## Which pressure gives Nb3Sn (Cu3Au type) the wanted mean nearest-neighbour distance

To find the pressure at which the mean nearest-neighbour distance of Nb3Sn (Cu3Au type) is 2.9626 Å, within 0.0020 Å, I ran a series of calculations with r2SCAN in GPAW 26.7.0. Runs are possible only at 0, 1.5, 3 and 6 GPa, so that is the set of settings to choose from.

My starting point was 0 GPa, and the result there was 2.9786 Å. Since the value was too high and pressure usually brings the atoms closer together, the sensible next step was 3 GPa. It gave 2.9614 Å. Since this lies within the tolerance, the search was complete after two runs. Exactly 2.9626 Å would lie at about 2.79 GPa, going by an interpolation between the runs.